Here we search 10 crystals of space group P-6m2 for a longitudinal speed of sound of 7.10 km/s within 0.10 km/s. We run PET-OMat-S calculations in UPET 0.3.1, one candidate after the other. The following table gives the mean nearest-neighbour distance for each candidate, as obtained in earlier calculations.

| candidate | mean nearest-neighbour distance (Å) |
|---|---|
| Mg2TeSe | 2.86 |
| FeCo2Ni | 2.47 |
| TiW2CN2 | 2.17 |
| Ni3Ge2 | 2.37 |
| CuRu3 | 2.62 |
| ZnPd4Pb | 2.66 |
| Al9CdFeMo | 2.61 |
| SiSn | 2.50 |
| TaV2N3 | 2.11 |
| NbCrAlC | 2.24 |

We can use what is known about crystals of space group P-6m2. In earlier results, those with a larger mean nearest-neighbour distance mostly had a lower longitudinal speed of sound, and we choose the next candidate accordingly. We start with TiW2CN2. Its longitudinal speed of sound is 7.24 km/s. Since we are above the target, we move to a larger mean nearest-neighbour distance. The candidate is NbCrAlC (2.24 Å), and it gives 7.09 km/s. This crystal meets the target of 7.10 km/s within the tolerance, so it is the one we were looking for. The search took two runs.